Search among crystals that contain ruthenium for a crystal with the wanted mean nearest-neighbour distance

We are looking for a crystal with a mean nearest-neighbour distance of 2.526 Å, give or take 0.010 Å, among 14 crystals that contain ruthenium. Each candidate is calculated in turn with optB86b-vdW, using VASP.

Each candidate's mean atomic mass is already on hand and is given in the table below.

```
candidate             mean atomic mass (u)
CuAgIrRu (P3m1)                     116.18
Ta2CoRu (P4/mmm)                    130.48
CoRuMo2 (P4/mmm)                     87.98
CoRu2 (Fmmm)                         87.02
AgRu (R-3m)                         104.47
CuPtIrRu (P3m1)                     137.98
Al2RhRu (P4/mmm)                     64.49
IrRu (C2/m)                         146.64
Al2Ru (antifluorite)                 51.68
Sc4Al3Ru (Im-3m)                     45.23
NiRuSi4 (R-3m)                       45.35
AlRu (CsCl type)                     64.03
TaRu (CsCl type)                    141.01
Ni2RuSi6 (Immm)                      43.00
```

The choice is steered by earlier results for crystals that contain ruthenium, in which mean atomic mass and mean nearest-neighbour distance mostly rise together, a higher mean atomic mass going with a larger mean nearest-neighbour distance.

We begin with CoRuMo2. Its mean nearest-neighbour distance is calculated as 2.639 Å.

That is too high, so a crystal with a lower mean atomic mass is next: Al2Ru, whose mean atomic mass is 51.68 u. It gives 2.531 Å.

That is the one. Two runs in all.